Among 8 crystals that contain cadmium, a crystal is sought whose Fermi velocity is 3.501 ×10⁵ m/s, to within 0.400 ×10⁵ m/s. For this purpose the Fermi velocity is calculated candidate by candidate with PBE+D3(BJ) using GPAW 26.7.0.

The volume per atom of each candidate is known from earlier calculations and is listed in the table below.

```
candidate,volume per atom (Å³)
CdTe (NiAs type),27.437
CdHgAsCl (P3m1),29.939
Cd2AgAu (Heusler),18.375
CdAg (CsCl type),18.271
SrCdSi (P-6m2),26.245
CdSnAs2 (R3m),28.314
Li3Cd (Fm-3m),16.749
Al2Cd (I4/mmm),17.990
```

The choice is guided by a trend seen in earlier results for crystals that contain cadmium: among them, a larger volume per atom mostly goes with a lower Fermi velocity.

1. For the first candidate, Li3Cd, the calculation gives 8.045 ×10⁵ m/s.
2. To lower the result, a crystal with a larger volume per atom is required, and Cd2AgAu, with 18.375 Å³, is selected. It gives 14.618 ×10⁵ m/s.
3. For Cd2AgAu, the result departs from the target instead of approaching it. The volume per atom therefore cannot be the sole guide, and the search goes on. To lower the result, a crystal with a larger volume per atom is required, and CdHgAsCl, with 29.939 Å³, is selected. It gives 3.627 ×10⁵ m/s.

Since this value lies within the tolerance, the crystal is identified as the one that was sought, three runs having been made in all.